# Looking for a crystal with a chosen longitudinal speed of sound among crystals that contain phosphorus

In this part I wanted to find out which of 9 crystals that contain phosphorus has a longitudinal speed of sound of 6.02 km/s, within 0.10 km/s. I calculated the longitudinal speed of sound for one candidate at a time with vdW-DF-C09 in SIESTA 5.4.2. The candidates and their known mean atomic mass are given in the following table.

| candidate | mean atomic mass (u) |
|---|---|
| InBSbP (R3m) | 69.59 |
| InP (wurtzite) | 72.90 |
| SrGa2P2 (P6_3/mmc) | 57.80 |
| Al2PN (R3m) | 24.74 |
| AlP (wurtzite) | 28.98 |
| LiZnP (half-Heusler) | 34.43 |
| In2PN (P-4m2) | 68.66 |
| BP (wurtzite) | 20.89 |
| GaP (wurtzite) | 50.35 |

Since earlier results for crystals that contain phosphorus show that a higher mean atomic mass mostly means a lower longitudinal speed of sound, I used the mean atomic mass to decide where to look next.

The first candidate I calculated was BP, and its longitudinal speed of sound came out as 11.33 km/s.

The value was too high. I therefore picked InP, with a higher mean atomic mass of 72.90 u, and got 4.72 km/s.

I drew a straight line through my last two results, which reaches the target at a mean atomic mass of roughly 62.67 u. I therefore chose SrGa2P2, whose mean atomic mass is 57.80 u, and got 5.39 km/s.

The value was too low. I therefore picked GaP, with a lower mean atomic mass of 50.35 u, and got 5.97 km/s.

I took this crystal as the answer, having made four runs.